To find the strain along [0001] under uniaxial stress at which GaAgO2 (R-3m) has a band gap of 0.57 eV (within 0.01 eV), calculations were run with PBEsol using FLEUR. All crystal structures in this set come from an earlier relaxation with HSE06. Calculations exist at -0.8, 0, +0.8 and +1.6 %. Settings in between were not run.

A first run is made at 0 %. It gives 0.62 eV. The result lies above the target. To learn which way to go, a second run is made at +1.6 %, giving 0.53 eV. A straight line through the last two runs reaches the target at about +0.89 %. The nearest available setting is +0.8 %, which gives 0.57 eV. This is within the tolerance, and the search ends after three runs.

The runs described above are summarised in the table below, in the order in which they were performed.

| strain (%) | band gap (eV) |
|---|---|
| 0 | 0.62 |
| 1.6 | 0.53 |
| 0.8 | 0.57 |